# CrMoCN (P3m1): biaxial strain in the (0001) plane needed for a given mean nearest-neighbour distance

Looking for the biaxial strain in the (0001) plane that gives CrMoCN (P3m1) a mean nearest-neighbour distance of 2.085 Å (within 0.002 Å). Using PBEsol in CP2K 2026.2. The available settings are -2, -1, 0, +1 and +2 %. Nothing in between can be run.

Initial setting 0 %. Got 2.067 Å. The result is too low. From physics, stretching a crystal usually moves its atoms apart. So the search goes to +2 %. It gives 2.086 Å.

That is within the tolerance. We stop here. Interpolating between runs, exactly 2.085 Å would come at about +1.89 %.